The task: find one of 15 crystals that contain oxygen whose mean nearest-neighbour distance is 2.2308 Å, within 0.0200 Å. We calculate candidates one by one with PBEsol in GPAW. The mean atomic mass of every candidate is already known. The table lists it.

| candidate | structure | mean atomic mass (u) |
|---|---|---|
| HfVO4 | Cmmm | 48.9 |
| ScAlBi2O6 | P4/mmm | 58.6 |
| ZrO | rock salt | 53.6 |
| Si2GePbO8 | C2 | 38.7 |
| Sr2HfTiO6 | Fm-3m | 49.8 |
| Sr2TiBiO6 | P4/mmm | 52.8 |
| Ag2PdO2 | Immm | 70.8 |
| BaSrSnPbO6 | F-43m | 64.7 |
| Zr2HfNbO8 | P-4m2 | 48.5 |
| LuScAl2O6 | P-3m1 | 37.0 |
| Hf4SiGeSn2O16 | P-4m2 | 54.5 |
| Zr3O | R-3c | 72.4 |
| CdSnO3 | R-3 | 55.8 |
| TaAsO4 | Cmmm | 53.3 |
| HfTaO4 | P-42_1m | 70.6 |

Earlier results for crystals that contain oxygen show that those with a higher mean atomic mass mostly have a larger mean nearest-neighbour distance. We use this to guide the choice. Candidate one is CdSnO3. The calculation gives 2.0875 Å. The result lies below the target. The next candidate needs a higher mean atomic mass. We take BaSrSnPbO6 (64.7 u) and get 2.2310 Å. This crystal fits the target of 2.2308 Å. We end the search here.